Among 11 films with (11-20) faces, one with an ionisation energy of 5.492 eV, within 0.030 eV, is sought. Candidates are calculated one at a time with PBE in GPAW. Before these calculations, each structure was relaxed with r2SCAN.

For each candidate, the band gap from earlier calculations is as follows.

```
candidate         crystal structure    film  band gap (eV)
MgCdSeS(11-20)                 P3m1   4.2 Å           2.91
KSn2AsBr2(11-20)              P-6m2   4.2 Å           1.20
In2SbP(11-20)                  P3m1   4.4 Å           1.67
ZnCdTe2(11-20)                 P3m1   6.6 Å           2.00
PbS(11-20)                   P6_3mc   4.1 Å           1.77
NaYS2(11-20)                   R-3m   3.9 Å           3.12
CdHgTeS(11-20)                 P3m1   8.7 Å           1.18
MgGeN2(11-20)                   R3m   9.6 Å           0.77
Al2InAs3(11-20)                P3m1   4.1 Å           1.87
Mg2PCl(11-20)                 P-6m2  11.2 Å           1.56
Zn2TeSe(11-20)                  R3m   8.3 Å           1.75
```

For films with (11-20) faces, earlier results link a larger band gap mostly to a higher ionisation energy. The search uses this to choose candidates.

First candidate: Zn2TeSe(11-20), giving 5.412 eV.

To bring the value up, Al2InAs3(11-20) with a larger band gap (1.87 eV) is calculated next: 5.488 eV.

With the result inside the tolerance of the target, this crystal is the one sought. The search took two runs.